MgO (rock salt): solving for the biaxial strain in the (111) plane that yields a given density

Goal of this workflow: a density of 3.44 g/cm³ (within 0.01 g/cm³) for MgO (rock salt), reached by adjusting the biaxial strain in the (111) plane. Each run is a rigid-ion Morse calculation in LAMMPS 22 Jul 2025. Only the following settings are available for runs: -1.5, 0, +1.5 and +3 %.

We start at 0 % and get 3.51 g/cm³. The current result is too high. It is known that stretching a crystal usually lowers its density, so the search continues with +3 %. This gives 3.38 g/cm³.

Drawing a straight line through the last two points puts the target near +1.6 %. We run at +1.5 %, the closest setting we can use, and get 3.44 g/cm³. The result falls within the tolerance, which completes the search.